The aim is to find, among 14 crystals that contain beryllium, one with a volume per atom of 22.00 Å³, within 0.40 Å³. Candidates are calculated one by one with PET-MAD-S 1.6+D3(BJ) in UPET 0.3.1. The mean atomic mass of each candidate is already known:

| candidate | structure | mean atomic mass (u) |
|---|---|---|
| BeIn2P2S | P-6m2 | 55.44 |
| BeSe | zinc blende | 43.99 |
| MgBeSe2 | P3m1 | 47.81 |
| Be4TeSe3 | P-43m | 50.07 |
| BeSe | wurtzite | 43.99 |
| BeTe | zinc blende | 68.31 |
| BeTe | R-3m | 68.31 |
| Be3Cd3Se5S | P3m1 | 65.93 |
| Be8Se5S3 | I-4m2 | 35.20 |
| BeBr2 | Ibam | 56.27 |
| BeS | P-3m1 | 20.54 |
| Zn2Be2SeS3 | P3m1 | 40.49 |
| BeS | zinc blende | 20.54 |
| LiBeAs | P4/nmm | 30.29 |

In earlier results for crystals that contain beryllium, mean atomic mass and volume per atom mostly rise together. A candidate with a higher mean atomic mass is therefore expected to have a larger volume per atom.

For BeSe (zinc blende), the first candidate, the volume per atom comes out as 16.91 Å³. The last result is too low. A higher mean atomic mass points to Be3Cd3Se5S (65.93 u), which gives 21.77 Å³. That matches 22.00 Å³ within the tolerance. The search stops after two runs.